Strain along [001] under uniaxial stress as a route to a target volume per atom in CuSe (Cmcm)

For CuSe (Cmcm), the aim is a volume per atom of 19.898 Å³, within 0.020 Å³, and the strain along [001] under uniaxial stress needed for it is sought through calculations with r2SCAN in VASP. Runs could be performed at 0, +0.75, +1.5 and +2.25 % and at no other settings.

Starting at +0.75 %, the value obtained is 19.778 Å³. The value so far was too low. Since stretching a crystal usually gives it more volume, the next run moved to +2.25 %, which gave 19.997 Å³. A straight line through the last two runs reaches the target at about +1.57 %. The nearest available setting is +1.5 %, which gives 19.886 Å³. That result is within the tolerance, and no further runs were needed.